Which of the films that contain cadmium reaches the wanted band gap

This section follows a search through 15 films that contain cadmium for a band gap of 1.60 eV, with a tolerance of 0.10 eV, where each candidate was calculated in turn with PBEsol in GPAW.

The table below lists the mean nearest-neighbour distance of each candidate, as known from earlier calculations.

| candidate | crystal structure | film | mean nearest-neighbour distance (Å) |
|---|---|---|---|
| Cd3Te2Se(100) | Imm2 | 9.0 Å | 2.65 |
| ZnCdHgTe3(010) | Imm2 | 9.0 Å | 2.68 |
| CaCdF4(11-20) | R-3m | 3.8 Å | 2.22 |
| Cd2TeSe(010) | Pmn2_1 | 8.9 Å | 2.65 |
| CdAu(11-20) | WC type | 9.1 Å | 2.79 |
| K5Cd2Hg8(110) | – | 11 Å, Cd at the surface | 3.14 |
| Li2CdAg3(001) | – | 14 Å, Cd at the surface | 2.75 |
| CaCd2As2(11-20) | P-3m1 | 4.4 Å | 2.70 |
| CdPbSe2(100) | Pmn2_1 | 6.1 Å | 2.64 |
| ZnCdO2(11-20) | R3m | 6.7 Å | 1.95 |
| HgCdTe2(11-20) | P3m1 | 11.5 Å | 2.77 |
| CdPbF4(001) | – | 8 Å, Cd at the surface | 2.26 |
| ZnBe3Cd2Te3Se3(10-10) | P31m | 6.1 Å | 2.31 |
| Zn2CdHgS4(010) | Cm | 9.9 Å | 2.34 |
| SrCaCdPt2(010) | Imm2 | 11.7 Å | 2.77 |

The choice of candidates was guided by a trend seen earlier for films that contain cadmium: where the mean nearest-neighbour distance is larger, the band gap is mostly smaller.

Cd3Te2Se(100) is taken first, and its band gap comes to 1.41 eV.

The value is too low, which points to a crystal with a smaller mean nearest-neighbour distance, and CdPbSe2(100), whose mean nearest-neighbour distance is 2.64 Å, yields 0.73 eV.

Against the expected trend, the result for CdPbSe2(100) lies further from the target, a sign that more than the mean nearest-neighbour distance matters. The search proceeds. To raise the value, the search moves to a smaller mean nearest-neighbour distance and takes Zn2CdHgS4(010) (2.34 Å), which gives 1.61 eV.

That matches 1.60 eV within the tolerance, so this crystal is the one being looked for.